ZnSe (zinc blende): thickness of a film with (110) faces required for a specified band gap

The task is to find the thickness of a film with (110) faces at which the band gap of ZnSe (zinc blende) reaches 1.39 eV, within 0.02 eV. Each run is an LDA calculation in GPAW 26.7.0. A prior relaxation with PBE provided the crystal structures for these calculations. Only the settings 6.1, 10.1, 14.2 and 18.3 Å are supported for runs.

Starting at 6.1 Å, the run returns 1.76 eV.

With the first run at an end of the range and its value too high, only one direction is left to explore. The workflow continues with 14.2 Å: 1.39 eV.

That lies within the tolerance, which ends the search.